## Selecting from crystals of space group C2 by effective electron mass

Question: which of 9 crystals of space group C2 has an effective electron mass of 0.719 mₑ, within 0.050 mₑ? The effective electron mass is calculated one candidate at a time with GLLB-SC in GPAW. The crystal structures had been relaxed with PBEsol before these calculations.

The candidates and their band gaps, as found in earlier calculations, are as follows.

| candidate | band gap (eV) |
|---|---|
| HfTiSe2S2 | 2.5 |
| LiScAs2O7 | 6.5 |
| Zn2BeHgTe4 | 1.7 |
| AlB2BiO6 | 7.1 |
| Al6SbAs2P3 | 1.8 |
| TiGe2O6 | 7.0 |
| Zr3Si3N8 | 3.3 |
| SiGeSn2Se4S4 | 3.0 |
| Zn2Sn2AsP3 | 1.3 |

The choice of candidates follows a trend seen earlier for crystals of space group C2. Those with a larger band gap mostly have a larger effective electron mass.

The first candidate is SiGeSn2Se4S4. Its effective electron mass comes out as 0.348 mₑ.

Too low, so a crystal with a larger band gap is next: Zr3Si3N8 (band gap 3.3 eV). It gives 0.735 mₑ.

This crystal is the one that was looked for, and the search ends.